## Matching a required Young's modulus within crystals that contain molybdenum

Which of 10 crystals that contain molybdenum has a Young's modulus of 199 GPa, within 6 GPa? Young's modulus is calculated for one candidate at a time with SevenNet-0 in SevenNet.

Values of the volume per atom, known from earlier calculations, are:

```
candidate	volume per atom (Å³)
AlPtMo6 (Pm-3)	15.63
TiMo (CsCl type)	15.82
WMo2N3 (P-3m1)	10.25
HfCo2MoSi2 (Pmc2_1)	13.57
WMo3N4 (P-6m2)	10.25
W2MoSi3Ge3 (Cm)	14.54
Hf2TiMoSi8 (P2)	14.98
TaWMo2N2 (P2_1/m)	12.38
NbCrMoN3 (Imm2)	10.27
Ni2RhIrMo12 (Fm-3)	15.30
```

Earlier results for crystals that contain molybdenum show that those with a larger volume per atom mostly have a lower Young's modulus. This guides the choice of candidates. Hf2TiMoSi8 is calculated first. Result: 131 GPa. Since the value is below the target, TaWMo2N2 is chosen for its smaller volume per atom (12.38 Å³). Result: 200 GPa. This is the crystal being searched for, and the search ends.